The question in this part is which of 9 crystals of space group P3m1 that contain sulfur has a minimum direct gap of 0.5 eV, within 0.1 eV, where the minimum direct gap is calculated for one candidate at a time with HSE06@PBE in GPAW. The crystal structures used here had already been relaxed with PBE before these calculations were carried out. Since the mean atomic mass is already available for every candidate, it is given in the following table.

<table>
<tr><th>candidate</th><th>mean atomic mass (u)</th></tr>
<tr><td>Mg3HgSeS3</td><td>56.08</td></tr>
<tr><td>SnPb2Se2S</td><td>120.52</td></tr>
<tr><td>Zn3Se2S</td><td>64.36</td></tr>
<tr><td>Mg2Pb4SeS5</td><td>93.06</td></tr>
<tr><td>SnPb2SeS2</td><td>112.70</td></tr>
<tr><td>GePb2SeS2</td><td>105.02</td></tr>
<tr><td>Mg2Zn4SeS5</td><td>45.78</td></tr>
<tr><td>Zn6Te2Se3S</td><td>76.37</td></tr>
<tr><td>Zn4Hg4SeS7</td><td>85.45</td></tr>
</table>

Since earlier results for crystals of space group P3m1 that contain sulfur show that a higher mean atomic mass generally comes with a smaller minimum direct gap, this was used as a guide in the search. The search begins with Mg3HgSeS3, for which the calculation gives 1.6 eV. The result is too high, which points to a higher mean atomic mass. The next candidate is therefore Mg2Pb4SeS5, with a mean atomic mass of 93.06 u, and it gives 2.2 eV. The value for Mg2Pb4SeS5 moved away from the target instead of toward it, so the mean atomic mass is not the whole story, and further candidates were tried. Since the result is too high, I chose a crystal with a higher mean atomic mass next, namely SnPb2Se2S (120.52 u), and it gives 0.4 eV. As this falls within the allowed deviation from 0.5 eV, this crystal is the one that was sought, and the search stopped here.